**Finding which of the crystals that contain hafnium reach a wanted mean nearest-neighbour distance**

This section asks which of 10 crystals that contain hafnium reaches a mean nearest-neighbour distance of 2.55 Å, to within 0.02 Å. Candidates are calculated one by one with PET-OMAD-S in UPET. Each candidate's mean atomic mass is already available. The values are given below.

| candidate | structure | mean atomic mass (u) |
|---|---|---|
| HfGe2Pb | P-4m2 | 132.74 |
| Hf3TiN4 | P-6m2 | 79.92 |
| Hf3W3Sb2 | R32 | 166.31 |
| Hf2Ni2GeSn | P-4m2 | 110.95 |
| Hf2ZnCuSi4 | P-4m2 | 74.78 |
| HfN | NiAs type | 96.25 |
| Hf4Co7Ge6 | Im-3m | 91.90 |
| Hf2Ti2CN3 | R3m | 63.34 |
| Ba2ZrHfP4 | P4mm | 83.53 |
| Zr2HfN3 | Immm | 67.16 |

Earlier results for crystals that contain hafnium show that those with a higher mean atomic mass mostly have a larger mean nearest-neighbour distance. This guides the choice of candidates.

1. Zr2HfN3 is calculated first. The result is 2.25 Å.
2. A result that is too low calls for a higher mean atomic mass. The candidate Hf2Ni2GeSn has 110.95 u. It yields 2.55 Å.

This value is within the tolerance. The search thus ends after two runs with this crystal.